At which thickness of a hydrogen-capped film with (10-10) faces does the band gap of C (P6_3/mmc) reach 2.2 eV, within 0.1 eV? Answered by PBE calculations in Quantum ESPRESSO. Settings other than 4.4, 8.7, 13.1 and 17.4 Å cannot be run.

At 4.4 Å the result is 2.6 eV. Value too high at the extreme setting of the first run. That leaves settings on one side only. Next: 13.1 Å, giving 2.0 eV.

The results at 4.4 Å and 13.1 Å straddle the target. 8.7 Å lies between and gives 2.2 eV. That meets the target of 2.2 eV within tolerance after three runs. Search complete.